Using PBE+U in SIESTA, we look for the pressure that gives Ba2ZrTiO6 (P4/mmm) a lattice parameter c of 4.17 Å, within 0.01 Å. Only a discrete set of settings can be examined here, namely 0, 4, 8 and 16 GPa.

Starting at 8 GPa, we find 4.10 Å.

It helps here to recall that pressure usually shortens the lattice parameters. The value obtained so far is too low, so the next run uses 0 GPa, on the side this indicates, and yields 4.16 Å. The target of 4.17 Å is thus met within the tolerance, and the search ends.